LiBO2 (P2_1/c): biaxial strain in the (001) plane required for a target minimum direct gap

The biaxial strain in the (001) plane is sought at which LiBO2 (P2_1/c) has a minimum direct gap of 5.461 eV, within 0.009 eV, using calculations with PBEsol in VASP. Calculations are available only at -1.5, -1, -0.5 and 0 %.

At 0 %, the first run yields 5.518 eV.

The first run, at the extreme end of the available settings, gives a value above the target, so only the settings on one side remain. The next is -0.5 %, which gives 5.460 eV. With this value inside the tolerance, no further runs are needed.